**Screening crystals that contain tantalum by formation energy**

The search covers 8 crystals that contain tantalum and seeks a formation energy of -0.488 eV/atom, within 0.100 eV/atom, using WC in GPAW for one candidate after another.

The following table gives the mean nearest-neighbour distance of each candidate from earlier calculations.

| candidate | mean nearest-neighbour distance (Å) |
|---|---|
| TiTaRu2 (P4/mmm) | 2.666 |
| TaB2 (P6/mmm) | 1.998 |
| TaWMo2P4 (P-6m2) | 2.368 |
| TaNbC2 (P4/mmm) | 2.220 |
| YTaO4 (Cmmm) | 2.023 |
| Li2TaNbO6 (R3) | 1.930 |
| Ta4W5 (P-3m1) | 2.736 |
| Ba2TaSnO6 (Fm-3m) | 2.209 |

For crystals that contain tantalum, earlier results link a larger mean nearest-neighbour distance to a higher formation energy in most cases. The choice of the next candidate follows this trend.

1. Starting with Ba2TaSnO6, the search obtains -2.607 eV/atom.
2. The value is too low, so TiTaRu2, with a larger mean nearest-neighbour distance of 2.666 Å, comes next and gives -0.525 eV/atom.

This matches the target of -0.488 eV/atom, and the search ends after two runs.